The aim is to find, among 12 crystals that contain gallium, one with an effective hole mass of 0.34 mₑ within 0.06 mₑ. Candidates are calculated one at a time with r2SCAN+rVV10 in VASP. The structures used were those relaxed previously with PBEsol, a separate method.

From earlier calculations, the candidates have the following values of minimum direct gap.

```
candidate           minimum direct gap (eV)
Ga4Sb2AsP (Cm)                         0.59
GaInO3 (P6_3/mmc)                      2.37
AlGa2AsP2 (P3m1)                       1.94
ScGaN2 (P3m1)                          1.94
Ga5SbAs2P2 (I-4m2)                     0.86
Al5GaN6 (P3m1)                         3.98
AlGa5P6 (P3m1)                         1.82
ScAlGaN3 (Imm2)                        2.55
LuGa2InO6 (P-3m1)                      2.78
GaAlP2 (I-42d)                         1.85
AlGa4As5 (I-4)                         1.18
NbGaO4 (I-4m2)                         2.50
```

Previous calculations on crystals that contain gallium show a tendency for the effective hole mass to be larger when the minimum direct gap is larger, and this informs the selection.

The search begins with Ga5SbAs2P2. Its effective hole mass is calculated as 0.15 mₑ. The result falls short of the target, so the search turns to a larger minimum direct gap. With AlGa4As5, whose minimum direct gap is 1.18 eV, the value is 0.14 mₑ. The result for AlGa4As5 does not follow the rule of thumb and lies further from the target. Factors other than the minimum direct gap must matter, so the search is continued. As the value is below the target, AlGa5P6 is tried next, having a larger minimum direct gap (1.82 eV). It yields 0.30 mₑ. This crystal is the one sought, and the search ends here.